A search among crystals of space group Fm-3m for a chosen mean nearest-neighbour distance

This search aimed to find, among 13 crystals of space group Fm-3m, one whose mean nearest-neighbour distance came within 0.030 Å of 2.926 Å. Each candidate was calculated in turn with PBE using VASP.

The search made use of the mean atomic mass, known for every candidate, as listed in the following table.

```
candidate   mean atomic mass (u)
K2SeBr6                     70.7
Cs2KScH6                    35.6
Li6ZnCl8                    26.0
K2PtBr6                     83.6
Sr2TiSnO6                   43.8
K2CrTlF6                    44.9
Cs2InAgCl6                  70.1
Cs2InCuI6                  120.6
ScTaGe2O6                   46.7
K2SnBr6                     75.1
Cs2RbYF6                    55.4
Zr8CN7                      52.5
Cs2TaCl6                    73.3
```

Among crystals of space group Fm-3m, earlier results had shown that a higher mean atomic mass was mostly accompanied by a larger mean nearest-neighbour distance. I used this to choose the next candidate. The calculation for K2SeBr6, the first candidate, gave 2.862 Å. Since the result was too low, the next candidate was chosen with a higher mean atomic mass. This was K2SnBr6 (75.1 u), which gave 2.910 Å. The search therefore ended with this crystal, which came within the tolerance of the target.